The biaxial strain in the (110) plane at which the strain normal to the plane of ScAlN2 (P4/mmm) equals -0.62 %, to within 0.10 %, is found by calculations in MACE with MACE-MPA-0. Only the following settings are available for calculation: -1.6, -0.8, +0.8 and +1.6 %.

The first run, at -1.6 %, gives 1.22 %. With the value too high, the next setting is chosen on the side indicated by physics: a crystal that is stretched in a plane usually gets thinner across it. This gives -0.8 %, with the result 0.61 %. A straight line through the last two runs reaches the target at about +0.81 %. The nearest available setting is +0.8 %, which gives -0.59 %. This meets the target -0.62 % within the tolerance. The search ends, having taken three runs.